We screen 10 crystals that contain magnesium for an elastic constant C12 of 36.98 GPa, within 3.00 GPa, calculating one candidate after another with PBEsol in GPAW 26.7.0. Earlier calculations provide the mean nearest-neighbour distances below for the candidates.

| candidate | mean nearest-neighbour distance (Å) |
|---|---|
| Mg2CdTe2Se (P3m1) | 2.68 |
| MgCd2Te2S (I-4m2) | 2.67 |
| MgSc (CsCl type) | 3.08 |
| MgSnSeS (R3m) | 2.74 |
| Mg3Zn3Se2S4 (P3m1) | 2.39 |
| Mg3Ag2Te4 (P-43m) | 2.79 |
| Ca2MgTe3 (P-3m1) | 3.06 |
| MgSnN2 (R-3m) | 2.22 |
| MgHfZnSnO6 (R3) | 2.02 |
| MgCdS2 (P-4m2) | 2.46 |

For crystals that contain magnesium, earlier results show that a larger mean nearest-neighbour distance mostly goes with a lower elastic constant C12, and the choice of candidates follows this. The search begins with Mg2CdTe2Se, at 32.26 GPa. The result is too low. Next is MgCd2Te2S, whose mean nearest-neighbour distance is smaller (2.67 Å), giving 27.25 GPa. The rule of thumb fails for MgCd2Te2S, whose result moved away from the target. So the mean nearest-neighbour distance alone does not determine the outcome. The search continues. To raise the result, Mg3Zn3Se2S4 is chosen for its smaller mean nearest-neighbour distance of 2.39 Å. It gives 50.48 GPa. A linear estimate from the last two results gives a mean nearest-neighbour distance of about 2.55 Å. The closest remaining candidate, MgCdS2 at 2.46 Å, yields 37.73 GPa. The result meets the target of 36.98 GPa within tolerance, and the search ends with this crystal after four runs.